This section asks one question. What biaxial strain in the (001) plane gives AlGaPN (Pmc2_1) a mean nearest-neighbour distance of 2.048 Å, within 0.001 Å? Runs with PBEsol in VASP settle it. We can compute results at -1.5, -0.75, 0, +0.75 and +1.5 %, and at no other setting.

We start at +1.5 %. The result is 2.054 Å.

The current result is too high. Because stretching a crystal usually moves its atoms apart, the search turned to 0 %, which gave 2.042 Å.

Drawing a straight line through the last two results gives about +0.75 %. The run at +0.75 %, the nearest setting, yields 2.048 Å.

This is close enough to the target of 2.048 Å. The search stops here.

The following table gives every run, in the order of calculation.

| strain (%) | mean nearest-neighbour distance (Å) |
|---|---|
| 1.5 | 2.054 |
| 0 | 2.042 |
| 0.75 | 2.048 |